Calculations (PBE+D3, SIESTA) are used to find at which pressure the minimum direct gap of LiAlO2 (R-3m) equals 6.67 eV, to within 0.04 eV. Runs are possible only at the following settings: 0, 3, 6 and 12 GPa.

Starting at 0 GPa, a value of 6.44 eV is found. Since the first run, at the outermost setting, came out too low, the search is confined to the settings on one side of it. The next run, at 3 GPa, gave 6.66 eV. The result lies within the tolerance of the target, so the search was ended after two runs.